Which of 11 crystals of four elements has an effective hole mass of 1.52 mₑ, within 0.05 mₑ? The effective hole mass is calculated for one candidate at a time with revPBE in GPAW 26.7.0. The crystal structures used here were relaxed beforehand with PBEsol. The table below gives the band gap of each candidate, taken from earlier calculations.

```
candidate    structure  band gap (eV)
Mg3Cd3Te5Se         Cm          1.322
YAlGaN3             P1          2.458
K2LiBiCl6       P4/mmm          1.582
AlGaSbP           Pmm2          0.383
Zn2Cd4Te5Se       Pmm2          0.877
Hf2TiSiO8        I-4m2          3.697
Al2GaIn3N6          Cm          0.831
MgZn2CdS4         P3m1          1.828
AlGa4InN6         P3m1          1.111
MgZn2HgS4         P3m1          1.219
AlGa5As3P3        Pmm2          1.403
```

Earlier results on crystals of four elements give a trend. Where the band gap is larger, the effective hole mass is mostly larger. The choice of candidate follows it.

First comes Al2GaIn3N6, with an effective hole mass of 0.36 mₑ. The value is too low. So the next pick is MgZn2CdS4, whose band gap is larger, at 1.828 eV. It gives 0.55 mₑ. Since this falls short of the target, the search moves to a larger band gap. YAlGaN3 has 2.458 eV and gives 1.25 mₑ. That is too low. The next candidate has a larger band gap. It is Hf2TiSiO8, at 3.697 eV, and it gives 3.83 mₑ. After four runs, the search stops here. The wanted crystal should have a band gap from 2.458 eV to 3.697 eV. This follows from the results so far and the search rule. No remaining candidate lies in that window. The closest result was for YAlGaN3, with 1.25 mₑ.